A series of PET-OMAD-S calculations with UPET was used to identify the strain along [111] under uniaxial stress at which the uniaxial stress of Al (fcc) comes to 1.94 GPa, within 0.20 GPa. Calculations are available only at the following settings: -2, -1, +1 and +2 %.

The first setting, −2 %, gives a value of −2.19 GPa. It is known that more stretching needs more tensile stress. As the value so far was too low, the search moved to −1 %, where the result was −1.08 GPa. From a linear estimate based on the last two runs, the target should be reached near +1.7 %. The run at +2 %, the nearest available setting, gives 1.99 GPa. At +2 %, the result of 1.99 GPa lies within the tolerance, and the search ends after three runs.